Which biaxial strain in the (001) plane brings the minimum optical phonon frequency of HfSiO4 (Cmmm) to 109.26 cm⁻¹, within 2.00 cm⁻¹? Calculations with PBE in VASP 6.6.1 can answer this. Calculations can only be run at the following settings: -3, -2, -1 and 0 %.

At 0 %, the calculation gives 152.06 cm⁻¹. An extreme setting was used first, and the value it produced is too high. The remaining options are all on one side, so the next run is at −2 %, with the result 126.62 cm⁻¹. A straight line through the last two runs reaches the target at about −3.4 %. The nearest available setting is −3 %, which gave 110.21 cm⁻¹. That is close enough to the target of 109.26 cm⁻¹, and the search concludes after three runs.